# Searching over the pressure for a wanted density in SiC (zinc blende)

The question is at what pressure the density of SiC (zinc blende) equals 3.325 g/cm³, give or take 0.006 g/cm³. Each run is a PBEsol calculation in VASP 6.6.1. The choice is limited to 0, 2, 4 and 8 GPa. Settings in between can't be run.

A first run at 0 GPa comes out at 3.215 g/cm³. We are too low at the moment. Since pressure raises the density, 2 GPa is the sensible next step. It comes out at 3.244 g/cm³. Going by a straight line through the last two results, the target should be near 7.6 GPa. At 8 GPa, the nearest setting, we get 3.326 g/cm³. Close enough to the target of 3.325 g/cm³. The search ends after three runs.